I was looking for one among 12 crystals that contain magnesium with a formation energy of -1.4932 eV/atom, to within 0.0700 eV/atom. Each candidate was calculated in turn in GPAW using PBEsol. Values of volume per atom for all candidates were available from earlier calculations, as follows:

| candidate | volume per atom (Å³) |
|---|---|
| MgHg3Te4 (I-42m) | 34.20 |
| MgSnH3 (Cmcm) | 12.02 |
| Mg2MnZnO4 (P4mm) | 9.83 |
| LaMgNO (P4/mmm) | 15.12 |
| MgPbSb4O12 (P-31m) | 13.09 |
| Mg2Cu4Se3S3 (P3m1) | 20.12 |
| MgZn2Cd3Te6 (P3m1) | 31.72 |
| Mg3Cd5SeS7 (P3m1) | 24.22 |
| MgGeO3 (Cm) | 10.88 |
| MgZnTe2 (Cm) | 30.52 |
| Mg3CdTe2SeS (Pmm2) | 28.76 |
| MgCdSnO3 (Pmm2) | 17.02 |

In earlier results for crystals that contain magnesium, the formation energy was mostly higher when the volume per atom was larger, which I used to pick the next candidate.

I started with Mg2MnZnO4, which gave -1.9848 eV/atom. That was too low, so I took a crystal with a larger volume per atom next: LaMgNO, with a volume per atom of 15.12 Å³. It gave -1.7739 eV/atom. A linear estimate from the previous two results put the target at a volume per atom near 22.16 Å³. Next was Mg2Cu4Se3S3, whose volume per atom of 20.12 Å³ was the closest left, and it came out at -0.4532 eV/atom. From a linear estimate based on the last two results, the target corresponded to a volume per atom of roughly 16.18 Å³. The closest remaining candidate was MgCdSnO3, at 17.02 Å³, which gave -1.5045 eV/atom. That matched the target of -1.4932 eV/atom within the tolerance, which made this crystal the answer.